For BN (P6_3/mmc), the volume per atom is to be brought to 8.4 Å³, within 0.1 Å³, by choice of pressure. Each run is a calculation with LDA in Quantum ESPRESSO 7.5. Admissible settings: 0, 1.5, 3 and 4.5 GPa. No intermediate values can be computed.

A first calculation at 0 GPa returns 8.8 Å³. The last result is too high, and pressure lowers the volume per atom. Accordingly, 1.5 GPa is tried next. It yields 8.4 Å³. This meets the target 8.4 Å³ within the tolerance. The search ends, having taken two runs.